Problem: for InAlN2 (P-4m2), which pressure brings the band gap to 1.363 eV within 0.007 eV? Each trial is an LDA calculation in ABINIT. The structures had been relaxed beforehand with a different method, PBEsol. The search is restricted to 0, 1.5, 3 and 6 GPa, since no other settings can be run.

At 0 GPa, the first run gives 1.210 eV.

Too low already at the end setting: this leaves only the settings on one side. Trying 3 GPa next gives 1.287 eV.

By a straight line through the last two runs, the target lies at about 6.0 GPa. Running 6 GPa, the closest available, yields 1.359 eV.

This is within the tolerance, and the search stops here, after three runs.